Target elastic constant C11: a search among crystals that contain rhodium

Among 16 crystals that contain rhodium, we look for one whose elastic constant C11 lies within 10.0 GPa of 233.1 GPa. The calculations use the unnamed code at the r2SCAN level, one candidate at a time. The candidates and their formation energy, as found in earlier calculations, are as follows.

```
candidate            formation energy (eV/atom)
MnCoRhGe (F-43m)                          -0.43
LaRh2 (cubic Laves)                       -0.73
AgRh3 (P4/mmm)                             0.13
TaCo2Rh (P4/mmm)                          -0.24
YRh (CsCl type)                           -0.89
AgRhIr2 (P3m1)                             0.15
Fe7RhRe4Si4 (P-43m)                        0.06
LiAl2Rh (Heusler)                         -0.75
Al3NiPtRh (P4mm)                          -0.93
RhRu3 (P-6m2)                             -0.01
Al2CuRh (P4/mmm)                          -0.70
Cu2AgRh (P3m1)                             0.14
GaRh5P (P4/mmm)                           -0.46
Al2CuRh (P3m1)                            -0.23
CuAgRhIr (P3m1)                            0.16
Cu2PtRh (I4/mmm)                           0.00
```

In earlier results for crystals that contain rhodium, crystals whose formation energy is higher mostly have an elastic constant C11 that is higher as well. This trend steers the search. The search starts with AgRhIr2. Its elastic constant C11 comes out at 486.2 GPa. As the value exceeds the target, a crystal with a lower formation energy is chosen next. This is LaRh2, at -0.73 eV/atom, and the result is 188.0 GPa. A linear estimate from the last two results suggests a formation energy of roughly -0.60 eV/atom. The nearest remaining candidate is Al2CuRh (P4/mmm), at -0.70 eV/atom, which yields 238.3 GPa. As this falls within the tolerance, the search ends with this crystal after three runs.